**Finding a crystal with a given volume per atom among crystals that contain tin**

It was to be found which of 9 crystals that contain tin reaches a volume per atom of 27.040 Å³, within 0.500 Å³. For this, the candidates were calculated one at a time with LAK, using VASP.

Known values of the mean atomic mass for all candidates are listed below.

<table>
<tr><th>candidate</th><th>structure</th><th>mean atomic mass (u)</th></tr>
<tr><td>GeSn</td><td>NiAs type</td><td>95.7</td></tr>
<tr><td>SnSiO4</td><td>Cmmm</td><td>35.1</td></tr>
<tr><td>K2GeSnO4</td><td>C2</td><td>41.7</td></tr>
<tr><td>Nb3Sn</td><td>Pm-3n</td><td>99.4</td></tr>
<tr><td>Si2Ge2SnC</td><td>I-4m2</td><td>55.4</td></tr>
<tr><td>Ca2TiSnO6</td><td>Fm-3m</td><td>34.3</td></tr>
<tr><td>YSn3</td><td>Cu3Au type</td><td>111.3</td></tr>
<tr><td>BaSrHfSnO6</td><td>F-43m</td><td>61.8</td></tr>
<tr><td>Si2Sn</td><td>Imm2</td><td>58.3</td></tr>
</table>

The candidates were chosen with the help of earlier results for crystals that contain tin, in which a higher mean atomic mass mostly goes together with a larger volume per atom. The search was started with Si2Ge2SnC, which gave 19.938 Å³. Too low a result was obtained, and the next candidate, GeSn, was picked for its higher mean atomic mass of 95.7 u. Its result is 26.105 Å³. A straight line through the last two results puts the target at a mean atomic mass of about 101.8 u. Of the candidates left, Nb3Sn comes nearest (99.4 u), and it gave 19.745 Å³. The result for Nb3Sn moved away from the target, against the rule of thumb, so the mean atomic mass is not all that counts. The search was continued. To bring the result up, YSn3 was taken next, as its mean atomic mass of 111.3 u is higher. It gave 27.093 Å³. This agrees with the target of 27.040 Å³ within the tolerance, and the search was concluded with this crystal. In total, four runs were made.